# Finding the strain along [111] under uniaxial stress at which ZnS (zinc blende) reaches a set minimum optical phonon frequency

Aim of these runs: find the strain along [111] under uniaxial stress at which the minimum optical phonon frequency of ZnS (zinc blende) comes to 276 cm⁻¹ within 1 cm⁻¹. Method: PBEsol, program: VASP 6.6.1. My calculations are restricted to -2, -1, +1 and +2 %, so the answer has to come from those runs.

At +2 % the first run gives 271 cm⁻¹. My first run was at one end of the range of settings, and its value came out too low. That leaves only settings on one side, so I ran -1 % next. It gives 282 cm⁻¹. Drawing a straight line through the last two results, I expect the target near +0.6 %. I run the closest setting, +1 %, and get 276 cm⁻¹. Close enough to 276 cm⁻¹. I stop the search after three runs.

I list the runs above again in the table, in the order in which they were made.

<table>
<tr><th>strain (%)</th><th>min. optical phonon at Γ (cm⁻¹)</th></tr>
<tr><td>2</td><td>271</td></tr>
<tr><td>-1</td><td>282</td></tr>
<tr><td>1</td><td>276</td></tr>
</table>